The aim of this search is the strain along [11-20] under uniaxial stress that brings the volume per atom of AlN (wurtzite) to 10.485 Å³ within 0.008 Å³. All runs use PBEsol in VASP. For this question I am limited to the settings 0, +0.8, +1.6 and +2.4 %, and I cannot place runs between them.

At 0 % I get 10.460 Å³. The value so far was too low. Since stretching a crystal usually gives it more volume, I moved to +0.8 %, on the side this points to, and obtained 10.501 Å³. The search stops here without success. Between the neighbouring settings 0 % and +0.8 %, the result passes the target of 10.485 Å³, but neither of them comes within the tolerance. Of the two, +0.8 % is closer, giving 10.501 Å³. Linear interpolation between their results puts the target at about +0.49 %.